Which of 10 crystals that contain oxygen has an elastic constant C11 of 332.0 GPa, within 8.0 GPa? We calculate the elastic constant C11 with PBEsol in VASP 6.6.1, one candidate at a time.

Earlier calculations give the volume per atom for every candidate, as shown in the following table.

\begin{tabular}{lrr}
\hline
candidate & structure & volume per atom (Å³) \\
\hline
Bi2O3 & P-3m1 & 15.2 \\
Na3AuO & Pm-3m & 18.8 \\
BaCaZr2O6 & P4/mmm & 14.2 \\
ZnWPb2O6 & Fm-3m & 12.7 \\
Sr6GeO8 & Fm-3m & 16.6 \\
CuAgBi2O4 & P-6m2 & 17.6 \\
RbNbO3 & P4mm & 16.0 \\
BaVO3 & cubic perovskite & 11.9 \\
GaWBiO6 & P312 & 12.7 \\
SrHfO3 & cubic perovskite & 13.7 \\
\hline
\end{tabular}

We can narrow the search with a trend seen in earlier results for crystals that contain oxygen: those with a larger volume per atom mostly have a lower elastic constant C11.

A first calculation for RbNbO3 gives 165.9 GPa.

That is too low. Moving to a smaller volume per atom, we take BaVO3, whose volume per atom is 11.9 Å³. Its result is 326.4 GPa.

With a result this close to 332.0 GPa, this crystal is the answer, found after two runs.